### Picking one of the point defects in crystals that contain selenium by its change in volume per atom

I searched 10 point defects in crystals that contain selenium for one with a change in volume per atom of 4.1 %, allowing 0.2 % either way. The change in volume per atom of each candidate came from a separate PBE+D3(BJ) calculation in GPAW. Here is the distance to the site's neighbours of each candidate, taken from earlier calculations:

| candidate | crystal structure | defect | mean distance to neighbours (Å) |
|---|---|---|---|
| ZrSnSe3S | P3m1 | P-doped, cell of 24 atoms | 2.5738 |
| WMoTe2Se2 | P3m1 | V-doped, cell of 24 atoms | 2.5810 |
| MoSeS | P-3m1 | 8.33% Bi | 2.7940 |
| In2SeS | P-6m2 | Cl-doped, cell of 32 atoms | 2.7368 |
| W2Mo2Se3S5 | P3m1 | Sb-doped, cell of 36 atoms | 2.7340 |
| TiSn2Se6 | P-3m1 | 16.7% P | 2.5095 |
| Zr2Sn2SeS7 | P3m1 | 25% Sb | 2.6239 |
| TaW3Se8 | Pmm2 | 12.5% Bi | 2.9933 |
| PtSnSe2S2 | Pm | Br-doped, cell of 24 atoms | 2.8544 |
| WMoSe2S2 | P3m1 | In-doped, cell of 24 atoms | 2.6140 |

For point defects in crystals that contain selenium, earlier results suggest a trend: the distance to the site's neighbours and the change in volume per atom tend to rise together, so those with a larger distance to the site's neighbours mostly have a larger change in volume per atom. This guides which one to pick.

1. The first candidate is Cl-doped In2SeS, and its change in volume per atom comes out at −0.1 %.
2. The value is too low. Going to a larger distance to the site's neighbours leads to TaW3Se8 with 12.5% Bi at 2.9933 Å, which gives 4.0 %.

This crystal is the answer, since its result is within the tolerance of the target.